**The lattice parameter a of GaIn3Te2Se2 (C2) as a function of share of In replaced by Al: search for the target value**

At which share of In replaced by Al does the lattice parameter a of GaIn3Te2Se2 (C2) come to 10.0181 Å, within 0.0300 Å? This is answered by PBEsol calculations carried out in VASP 6.6.1. Calculations can be carried out only at 0, 33.3, 66.7 and 100 %.

The calculation at 66.7 % yields 10.1395 Å. The value is too high. To find which way to go, a run at 33.3 % is made, giving 10.5113 Å. Going the other way, a run at 100 % gives 10.0123 Å. This result lies within the tolerance of the target value, so no further runs were made.